We seek the biaxial strain in the (100) plane for which the density of states near the Fermi level of TiRuO4 (Cmmm) equals 0.53 states/eV per atom within 0.01 states/eV per atom. The calculations are done with PBE using VASP 6.6.1. Runs were possible only at the settings -3, -1.5, 0, +1.5 and +3 %.

At +3 %, the calculation yields 0.64 states/eV per atom.

Since the first setting lies at one end of the range, a result that is too high leaves only one side open. The search moves to +1.5 %. This run gives 0.59 states/eV per atom.

A straight line through the last two runs reaches the target at about -0.3 %. The nearest available setting is 0 %. It gives 0.55 states/eV per atom.

The last change helped but was not enough. The next setting is -3 %, which gives 0.50 states/eV per atom.

The last two runs suggest, on a straight line, a setting of about -1.2 %. The closest available choice is -1.5 %, which gives 0.53 states/eV per atom.

This value meets the target of 0.53 states/eV per atom within the tolerance. The search is complete.

For reference, every run from this screening is given below. The rows follow the order of execution.

<table>
<tr><th>strain (%)</th><th>DOS within 0.2 eV of the Fermi level (states/eV per atom)</th></tr>
<tr><td>3</td><td>0.64</td></tr>
<tr><td>1.5</td><td>0.59</td></tr>
<tr><td>0</td><td>0.55</td></tr>
<tr><td>-3</td><td>0.50</td></tr>
<tr><td>-1.5</td><td>0.53</td></tr>
</table>